Here I determine, with PET-MAD-S 1.6 calculations in UPET, the strain along [110] under uniaxial stress at which BaIn2AgIr (I4mm) has a uniaxial stress of 0.210 GPa within 0.040 GPa. The available settings are -1, -0.5, +0.5 and +1 %, and I have no runs between them.

The run at -1 % comes first and gives -0.403 GPa. Because more stretching needs more tensile stress and the current value is too low, the next setting to try is -0.5 %. It gives -0.178 GPa.

A straight line through the last two runs reaches the target at about +0.36 %. The nearest available setting is +0.5 %, which gives 0.235 GPa. This falls within the tolerance, so I ended the search.

The following table gives every run from the steps above, listed in the order I ran them.

```json
[
  {"strain (%)": -1, "uniaxial stress (GPa)": -0.403},
  {"strain (%)": -0.5, "uniaxial stress (GPa)": -0.178},
  {"strain (%)": 0.5, "uniaxial stress (GPa)": 0.235}
]
```